## Finding the share of Ga replaced by Sn that gives Ga2AsP (Cm) a target maximum gap near the Fermi level

Which share of Ga replaced by Sn gives Ga2AsP (Cm) a maximum gap near the Fermi level of 1.007 eV, within 0.100 eV? We address this with rSCAN calculations in VASP. Structural relaxation preceded these calculations and used r2SCAN. Calculations are available only at 0, 5.56, 8.33 and 16.67 %.

Our first run uses 5.56 % and returns 1.355 eV. This value is too high. One run does not show the direction, so we try 8.33 %. It gives 1.180 eV. The direction is correct and the distance is not yet sufficient. A run at 16.67 % returns 0.695 eV. The target of 1.007 eV lies between the results for 8.33 % and 16.67 %. These are neighbouring settings. Neither result lies within the tolerance. The closest is 8.33 %, with 1.180 eV. Linear interpolation reaches the target at about 11.3 %.